Among 13 crystals of space group R-3m, which one has a bulk modulus of 242 GPa to within 9 GPa? I find out by calculating candidates one by one with PET-OMAD-S, in UPET.

Earlier calculations give the following values of mean nearest-neighbour distance for the candidates.

```
candidate   mean nearest-neighbour distance (Å)
Ca4Au2PbBi                                3.116
SrCa4S5                                   2.840
AlInBi2                                   2.978
K5Br2Cl3                                  3.162
Ti2TaB6                                   1.956
In2SbP                                    2.810
Sr2BrN                                    2.758
ZnGeN2                                    2.077
ZnSnTe2                                   2.924
Ti4MoN5                                   2.099
KYTe2                                     3.167
InTlS2                                    2.768
Zr3Hf2C5                                  2.317
```

Among crystals of space group R-3m, a larger mean nearest-neighbour distance has mostly gone with a lower bulk modulus in earlier results. I let this guide which candidate to try.

Sr2BrN comes first and gives 48 GPa. The value falls short of the target. Next comes ZnGeN2, with a smaller mean nearest-neighbour distance of 2.077 Å, and it gives 212 GPa. Too low. I therefore pick Ti2TaB6, whose mean nearest-neighbour distance is smaller at 1.956 Å, and obtain 242 GPa. The search is complete after three runs, since this is the crystal sought.